From 13 films that contain gallium, a crystal is to be identified whose electron affinity is 3.88 eV, within 0.05 eV. The electron affinity is obtained one candidate at a time from PBE calculations in Quantum ESPRESSO. For each candidate, the band gap has already been calculated. The values are as follows.

| candidate | crystal structure | film | band gap (eV) |
|---|---|---|---|
| Al2GaP3(010) | Imm2 | 17.5 Å | 1.20 |
| Al3Ga2As5(100) | I-4m2 | 6.1 Å | 0.33 |
| ScGaN2(11-20) | P3m1 | 10.2 Å | 1.87 |
| Ga2In3As4P(11-20) | R3m | 6.3 Å | 0.53 |
| Ga2In3As5(100) | I-4m2 | 8.5 Å | 0.80 |
| GaInAsP(100) | Pmn2_1 | 8.3 Å | 1.23 |
| Al4GaP5(100) | I-4 | 4.4 Å | 0.75 |
| GaIn2As2P(100) | Imm2 | 6.3 Å | 0.54 |
| Ga3Sb2P(110) | – | 13 Å, P at the surface | 0.20 |
| Ga2In3Sb4As(11-20) | R3m | 4.5 Å | 1.08 |
| GaInSbP(11-20) | R3m | 4.3 Å | 1.54 |
| AlGaTlP3(010) | Imm2 | 4.0 Å | 1.37 |
| Ga5InAs6(010) | Cm | 18.6 Å | 0.53 |

Among films that contain gallium, the electron affinity has in earlier results mostly fallen as the band gap rises, and the search is guided accordingly. Starting with Ga3Sb2P(110), the calculated electron affinity is 4.49 eV. To lower the result, the search moves to a larger band gap: Al4GaP5(100), with 0.75 eV, gives 5.01 eV. The value for Al4GaP5(100) departs from the target, contrary to expectation from the band gap. Other factors evidently play a part. The search proceeds. Since the value is too high, a candidate with a larger band gap is chosen, namely GaInSbP(11-20) (1.54 eV). The calculation gives 3.67 eV. The last two results suggest, by a linear estimate, a band gap of about 1.42 eV. AlGaTlP3(010) is closest among those left, at 1.37 eV. It yields 3.92 eV. This crystal is therefore the one sought, and the search ends.